Biaxial strain in the (0001) plane and the volume per atom of BaSb2O6 (P-31m)

Target: a volume per atom of 17.2 Å³ (within 0.1 Å³) for BaSb2O6 (P-31m). The biaxial strain in the (0001) plane is varied and each setting is calculated with PW91 in SIESTA. The entries for this crystal cover -1.2, 0, +1.2 and +2.4 % and no other settings.

At 0 %, the starting point, the result is 16.7 Å³. The last result is too low. As stretching a crystal usually gives it more volume, the next candidate is +2.4 %, whose run gives 17.2 Å³. The result meets the target of 17.2 Å³ within the tolerance. The search is complete.